### Screening crystals that contain tellurium for a wanted minimum direct gap

Out of 9 crystals that contain tellurium, which one has a minimum direct gap of 1.12 eV, to within 0.07 eV? I calculated the candidates one by one with HLE17 in VASP. All structures used here come from an earlier relaxation with HSE06+D3. Here is the mean atomic mass of every candidate, which is already available.

| candidate | structure | mean atomic mass (u) |
|---|---|---|
| Sc2Te2S | R-3m | 75.43 |
| Bi2Te3 | R3m | 160.15 |
| Mg2In2Te2S3 | P-3m1 | 69.96 |
| Bi2Te3 | R-3m | 160.15 |
| Mg2Al2Te2S3 | P-3m1 | 50.44 |
| W2TeSe2S | P3m1 | 114.21 |
| Mg2Ga2Te2S3 | P-3m1 | 59.94 |
| P2Te2S | R-3m | 69.84 |
| Bi2Te2S | R-3m | 141.04 |

Earlier results for crystals that contain tellurium suggest that a higher mean atomic mass usually goes with a smaller minimum direct gap, and we use that to guide the choice.

First up is Mg2Ga2Te2S3, and its minimum direct gap is 2.43 eV. Too high, so the next choice is W2TeSe2S, whose mean atomic mass is higher at 114.21 u. The result is 0.60 eV. That falls short, so the next candidate is Sc2Te2S, with a lower mean atomic mass of 75.43 u. Its result is 1.13 eV. So this is the one, and the search ends after three runs.